The goal is a longitudinal speed of sound of 5.620 km/s, within 0.200 km/s. There are 14 crystals of four elements to choose from, and each is calculated with PET-OMat-S in UPET 0.3.1 only when needed. Earlier calculations give the mean nearest-neighbour distance of each candidate, listed in the table below.

```
candidate            mean nearest-neighbour distance (Å)
MnAlNiIr (Pmmm)                                     2.58
Ti4Co4NiRu (P4/mmm)                                 2.54
Fe12SnPbBi2 (P-6m2)                                 2.55
LaGe2BiO6 (R-3m)                                    2.05
Sc2AlFeO6 (R-3)                                     1.97
Zr2NbMoB8 (Pmmm)                                    2.03
Al2GaInSb4 (Cm)                                     2.71
Rb2GaTlCl6 (P4/mmm)                                 2.82
Al4Co2CuPt (P1)                                     2.43
Al3GaP2N2 (Pm)                                      2.05
MnCoNi3Pt3 (P-4m2)                                  2.59
Zn2CdCuO4 (Amm2)                                    1.99
ZrCu2PbTe4 (Pm)                                     2.69
In4SbAs2P (Cm)                                      2.65
```

To pick the next candidate, we use a trend seen in earlier results for crystals of four elements: a larger mean nearest-neighbour distance mostly comes with a lower longitudinal speed of sound.

1. We start with Fe12SnPbBi2. Its longitudinal speed of sound comes out as 3.768 km/s.
2. Since the result is too low, we pick a crystal with a smaller mean nearest-neighbour distance, namely Al4Co2CuPt (2.43 Å), and get 5.663 km/s.

Since the result lies within the tolerance, the search is over and this crystal is the one sought.